Calculations with PBEsol in GPAW 26.7.0 were used to determine at which pressure the mean nearest-neighbour distance of Al2CuIr (P4/mmm) came to 2.534 Å, within 0.002 Å. Only the settings 0, 2, 4 and 8 GPa were available for the runs.

A first run was made at 0 GPa and gave 2.571 Å. At this stage the result was too high. It is known that pressure usually brings the atoms closer together, so the search moved to 2 GPa. There the value was 2.560 Å. A linear estimate from the last two runs put the target at about 6.7 GPa, so the next run was made at the nearest available setting, 8 GPa. It gave 2.533 Å. The search was therefore finished, having reached 2.534 Å within the tolerance.